Minimum direct gap across crystals of space group Cc

Search among 11 crystals of space group Cc for one with a minimum direct gap of 1.51 eV, with a tolerance of 0.20 eV. The minimum direct gap of each candidate is calculated in turn, with HSE06@PBE in GPAW. The geometries used here come from an earlier relaxation with PBEsol. For guidance, the table gives the known mean atomic mass of every candidate.

```
candidate,mean atomic mass (u)
ZnSiS3,37.93
SiSe2,62.01
Si5GeN8,23.22
In3AsP2,80.22
AlGaInN3,42.26
GaB2Sb3,76.10
Sr2SeSO2,53.04
SiS2,30.74
BaPCl,67.92
SiO2,20.03
SrLa2P2Cl2,71.18
```

For crystals of space group Cc, past results show a higher mean atomic mass usually together with a smaller minimum direct gap. Candidates are picked accordingly. First candidate: SiO2, with a minimum direct gap of 7.42 eV. Above target, so the next pick is In3AsP2, whose mean atomic mass, 80.22 u, is higher. Result: 0.96 eV. The linear estimate from the last two results is a mean atomic mass of about 75.10 u. Of the crystals left, GaB2Sb3, at 76.10 u, is nearest, and it gives 1.41 eV. Close enough to 1.51 eV. This crystal is the one, found after three runs.